The question here is which pressure brings the lattice parameter c of Al2HgTe4 (I-4) to 11.505 Å within 0.010 Å, and we address it with PBEsol in VASP. Runs were possible at 0, 1, 2 and 4 GPa and at no other settings, which limits the question to these points.

A first calculation at 0 GPa gives 11.805 Å. The value so far was too high. Because pressure usually shortens the lattice parameters, the next run used 2 GPa, which gave 11.638 Å. The straight line through the two latest points crosses the target at about 3.6 GPa, and the nearest available setting, 4 GPa, yields 11.510 Å. At 4 GPa, the value of 11.510 Å satisfies the target of 11.505 Å, which completes the search in three runs.